Goal of this workflow: a lattice parameter b of 4.6202 Å (within 0.0100 Å) for TiSi2O6 (C2), reached by adjusting the pressure. Each run is a PBE calculation in VASP 6.6.1. Calculations are possible at 0, 2.5, 5, 7.5 and 10 GPa, and at no other settings.

At 0 GPa, the first calculation comes out at 5.0570 Å. Running 2.5 GPa next gives 4.8597 Å. This setting was chosen because the value was too high and pressure usually shortens the lattice parameters. Drawing a straight line through the last two points puts the target near 5.5 GPa. We run at 5 GPa, the closest setting we can use, and get 4.7368 Å. A linear estimate from the last two runs suggests 7.4 GPa. The nearest setting on offer is 7.5 GPa, and it gives 4.6459 Å. That moved in the right direction, though not far enough. The next run is at 10 GPa, further on, and gives 4.5779 Å. The search ends without a match. The target 4.6202 Å lies between the results for 7.5 GPa and 10 GPa, which are neighbouring settings, but neither result is within the tolerance. The closest is 7.5 GPa, with 4.6459 Å. A straight line between the two results reaches the target at about 8.4 GPa.